We seek, among 8 crystals of space group R3m, one with an effective electron mass of 0.04 mₑ (tolerance 0.01 mₑ). Candidates are calculated one by one with HSE06 in the unnamed code. For reference, earlier calculations provide the minimum direct gap of every candidate:

```
candidate   minimum direct gap (eV)
ZnInAsSe                       0.95
MgSnAsP                        0.44
Al5Sb3P2                       1.04
ZnSnAsP                        0.55
ScZnAsSe                       2.65
AlGaIn2Sb4                     0.43
ZnTe                           2.17
AlGa4P4N                       0.92
```

For crystals of space group R3m, earlier results show the effective electron mass is mostly larger where the minimum direct gap is larger. That points the way.

First, ScZnAsSe: 0.20 mₑ. The result is too high, so a crystal with a smaller minimum direct gap comes next: ZnSnAsP, with a minimum direct gap of 0.55 eV. It gives 0.07 mₑ. Too high, so AlGaIn2Sb4 is tried next, with its smaller minimum direct gap of 0.43 eV. Result: 0.04 mₑ. We have found the crystal matching 0.04 mₑ, after three runs.